# Finding a given formation energy among crystals of four elements

To find which of 13 crystals of four elements comes within 0.10 eV/atom of a formation energy of -1.71 eV/atom, I ran PBE in the unnamed plane-wave code for one candidate at a time.

Previous calculations provide the volume per atom for all candidates, as follows:

\begin{tabular}{lrr}
\hline
candidate & structure & volume per atom (Å³) \\
\hline
RbCd2AsSe & I-4m2 & 35.02 \\
La2SiGeO7 & Cm & 15.62 \\
Cu2Au4Pd3Sn3 & P3m1 & 20.20 \\
Ba2YNi4O8 & Cmmm & 13.34 \\
Li4Zn4As3P & P-43m & 17.21 \\
ZnCoPdPt & Pmm2 & 14.04 \\
SiGeSn2O8 & Immm & 10.66 \\
In2CuAu6Pd & P3m1 & 20.13 \\
FeMoPbP & Pm & 16.66 \\
Lu2ScAlO6 & P-6m2 & 12.52 \\
Cd5TeSe3S & Imm2 & 30.17 \\
Tl2FePb2O6 & I4/mmm & 15.28 \\
LiInTeSe & P3m1 & 24.94 \\
\hline
\end{tabular}

In earlier results for crystals of four elements, the formation energy was mostly higher where the volume per atom was larger. I took this as the guide for the search.

1. Li4Zn4As3P comes first. The calculation gives -0.53 eV/atom.
2. The value is too high, so a smaller volume per atom is needed. Lu2ScAlO6, at 12.52 Å³, gives -3.34 eV/atom.
3. The last two results give a linear estimate of about 15.24 Å³ for the volume per atom. Among the remaining candidates, Tl2FePb2O6 is nearest at 15.28 Å³. It gives -0.83 eV/atom.
4. A linear estimate through the last two results puts the volume per atom at about 14.31 Å³. The nearest remaining crystal, ZnCoPdPt at 14.04 Å³, gives -0.24 eV/atom.
5. Against the rule of thumb, ZnCoPdPt moved the value away from the target. The volume per atom evidently does not decide alone. I continued from there. Since the value is too high, the next choice is Ba2YNi4O8, whose volume per atom is smaller at 13.34 Å³. The result is -1.74 eV/atom.

This crystal is the one being sought, so the search ends after five runs.